Finding the volume per atom that gives Tl (diamond) a chosen pressure

For Tl (diamond), the pressure depends on the volume per atom. The search seeks a pressure of −0.6 GPa, within 0.1 GPa. The calculations use the unnamed code with RPBE. The possible settings are 43.358, 45.329, 47.3, 49.271, 51.242, 53.213 and 55.183 Å³. Values between them were not calculated.

A first calculation at 47.3 Å³ yields 0.5 GPa. So far the value was too high. The search moved to 53.213 Å³ because a smaller volume means a higher pressure. This run gave −0.6 GPa. This is close enough to the target. The search took two runs in all.